This search asks which of 12 crystals of three elements reaches a Young's modulus of 199 GPa, within 8 GPa. The Young's modulus is computed for a single candidate at each step, with rSCAN in VASP 6.6.1. From earlier calculations we already know the volume per atom of each candidate:

| candidate | volume per atom (Å³) |
|---|---|
| MgBe2As2 (P-3m1) | 15.820 |
| HfSiC2 (P3m1) | 13.037 |
| TiPtGe (half-Heusler) | 17.541 |
| YScN2 (P4/mmm) | 13.100 |
| HfPtGe (half-Heusler) | 19.181 |
| HfNF (half-Heusler) | 11.133 |
| HfPtSi (half-Heusler) | 18.565 |
| Si4GeSn (I-4m2) | 22.753 |
| Ge4Se3S (Pm-3m) | 21.588 |
| Ti3AuC (Pm-3m) | 14.421 |
| Al4SbAs3 (P-43m) | 24.431 |
| Pb2TeS (P4/mmm) | 30.931 |

Earlier results for crystals of three elements show that those with a larger volume per atom mostly have a lower Young's modulus. We use this to guide the choice. We start with HfNF, whose Young's modulus comes out as 255 GPa. With the result above the target, the next choice is Ti3AuC, which has a larger volume per atom of 14.421 Å³. Its result is 300 GPa. This time the rule of thumb fails: Ti3AuC takes us further from the target, which shows that the volume per atom alone does not decide the outcome. We continue. With the result above the target, the next choice is Ge4Se3S, which has a larger volume per atom of 21.588 Å³. Its result is 120 GPa. A straight line through the last two results puts the target at a volume per atom of about 18.442 Å³. Of the crystals left, HfPtSi comes nearest, at 18.565 Å³, and gives 195 GPa. With this result within the tolerance, we have found our crystal after four runs in total.